Using PBE in the unnamed plane-wave code, we searched for the pressure at which the lattice parameter c of Ga2PN (P-4m2) equalled 4.95 Å within 0.01 Å. Runs could be carried out only at 0, 2, 4 and 8 GPa, so the search was restricted to these settings.

The search started with a run at 8 GPa, which gave 4.91 Å. At this stage the value was too low. It is known that pressure usually shortens the lattice parameters. The search therefore continued with 4 GPa, and the result was 4.96 Å. The value was within the tolerance of the target, which ended the search. Interpolating between the runs, exactly 4.95 Å would have been reached at about 4.80 GPa.